At which pressure does the minimum direct gap of Au2O3 (Fdd2) hit 1.266 eV, within 0.005 eV? We find out by running PBEsol calculations in VASP 6.6.1. For this study, runs are limited to 0, 2, 4 and 6 GPa, with nothing in between.

First up is 0 GPa, giving 1.185 eV.

Too low at the very first setting, which was already at the edge of the range. So the search can only continue on one side, and 4 GPa is the next stop. It returns 1.265 eV.

That is inside the tolerance, so the search stops here after two runs.